# Which of the films with (001) faces has the wanted work function?

The goal is a work function of 4.0 eV, within 0.1 eV. The candidates are 15 films with (001) faces. We calculate them one after the other with WC, using SIESTA 5.4.2.

The table below shows the mean nearest-neighbour distance for each candidate. These values come from earlier calculations.

| candidate | crystal structure | film | mean nearest-neighbour distance (Å) |
|---|---|---|---|
| W3Mo2Si10(001) | Fmmm | 11.3 Å | 2.546 |
| Al2CoNi(001) | P2_1 | 13.7 Å | 2.377 |
| ZrHfAg(001) | – | 12 Å, Hf at the surface | 2.949 |
| TiAl2(001) | I4_1/amd | 6.0 Å | 2.732 |
| VO2(001) | P4_2/mnm | 4.2 Å | 1.802 |
| Mg3Cu2O5(001) | – | 10 Å, Cu at the surface | 2.109 |
| Mg3Ni2O5(001) | – | 10 Å, Ni at the surface | 2.073 |
| Zr2Ag(001) | – | 12 Å, Zr at the surface | 2.970 |
| NiCu3Pt(001) | – | 13 Å, Ni at the surface | 2.461 |
| SrSi2(001) | P4_332 | 6.5 Å | 2.629 |
| CrO2(001) | P4_2/mnm | 7.2 Å | 1.777 |
| AgW2(001) | Fmmm | 20.8 Å | 2.706 |
| Cu4Pt(001) | – | 13 Å, Cu at the surface | 2.497 |
| ZrTiAg(001) | – | 12 Å, Ti at the surface | 2.859 |
| MoO2(001) | P4_2/mnm | 4.0 Å | 1.924 |

Among films with (001) faces, the work function is mostly smaller where the mean nearest-neighbour distance is larger. This is known from earlier results. We choose candidates with it in mind.

1. The search begins with ZrHfAg(001), which gives 3.4 eV.
2. The result is too low, so we go to a smaller mean nearest-neighbour distance. The next candidate is AgW2(001) (mean nearest-neighbour distance 2.706 Å). We get 5.5 eV.
3. A straight line through the last two results puts the target at a mean nearest-neighbour distance of about 2.880 Å. Of the crystals left, ZrTiAg(001) comes nearest, with 2.859 Å. It gives 3.1 eV.
4. From the last two points, a straight line suggests a mean nearest-neighbour distance near 2.802 Å. We take TiAl2(001), which has 2.732 Å. The result is 4.0 eV.

This matches the target of 4.0 eV. The search ends here.